Picking a crystal by its minimum direct gap from crystals of four elements

We search 11 crystals of four elements for one with a minimum direct gap of 2.96 eV, allowing 0.07 eV either way. Each candidate is calculated on its own, with HSE06@PBE in GPAW. Keep in mind that the structures were first relaxed with rev-vdW-DF2, and only then were the values calculated with another method. We already have the mean atomic mass for all candidates, as listed here:

\begin{tabular}{lr}
\hline
candidate & mean atomic mass (u) \\
\hline
ZrPtSe2S2 (P3m1) & 84.7 \\
ZnSnSeS (P-6m2) & 73.8 \\
AlB3As2N2 (Pmm2) & 29.7 \\
CdSnSeS (R3m) & 85.5 \\
ZrPtSe3S (Pm) & 92.5 \\
SiSnSe2F2 (Pmn2\_1) & 57.1 \\
LiH2NO3 (P2\_1/c) & 10.1 \\
AlB3AsN3 (Imm2) & 22.0 \\
GaB3P2N2 (P3m1) & 24.0 \\
Zr3Hf2Se3S7 (P3m1) & 72.8 \\
MgZn2SnO4 (Cm) & 42.2 \\
\hline
\end{tabular}

Earlier results for crystals of four elements show that those with a higher mean atomic mass mostly have a smaller minimum direct gap. We use this to guide our choice.

First we calculate Zr3Hf2Se3S7 and get a minimum direct gap of 2.05 eV. To bring the value up, we go to a crystal with a lower mean atomic mass: SiSnSe2F2, at 57.1 u. This gives 2.15 eV. That is too low, so next we try a crystal with a lower mean atomic mass: AlB3As2N2, whose mean atomic mass is 29.7 u. It gives 1.70 eV. Here the rule of thumb fails, since AlB3As2N2 gives a value further from the target. The mean atomic mass is not all that matters, so we keep searching. Since the result is too low, the next candidate should have a lower mean atomic mass. We take LiH2NO3 (10.1 u) and get 4.76 eV. A linear estimate based on the last two results points to a mean atomic mass of about 21.6 u. We pick AlB3AsN3, whose mean atomic mass of 22.0 u is nearest among the remaining crystals, and get 2.93 eV. So this is the crystal we were looking for, and the search stops here after five runs.